This page records a search for the share of Si replaced by Sn at which the lattice parameter a of Si3GeO8 (P2/m) comes to 4.6945 Å, with a tolerance of 0.0200 Å. All runs use SevenNet-l3i5+D3(BJ) in SevenNet. We can run calculations at 0, 33.3, 66.7 and 100 % and at no other settings.

The search begins with a run at 66.7 %, giving 4.5603 Å. Too low, then, and with one run there is no telling which direction helps. A run at 0 % follows and yields 4.2481 Å. From a straight line through the last two runs, the target should lie near 95 %. A run at 100 %, the nearest setting on offer, gives 4.6974 Å. That is within the tolerance, and the search is complete.